This search looks for the thickness of a film with (11-20) faces that brings the mean nearest-neighbour distance of B2PN (R3m) to 1.5580 Å, to within 0.0040 Å, using MACE-MPA-0 calculations in MACE. Calculations can be performed at 5.8, 7.3, 8.7 and 10.2 Å only.

Starting at 7.3 Å, the run returns 1.6370 Å.

With one result too high and no direction known, the next run goes to 8.7 Å. It gives 1.6371 Å.

The last step increased the distance to the target. Switching sides to 5.8 Å gives 1.5605 Å.

With this result inside the tolerance, the workflow finishes after three runs.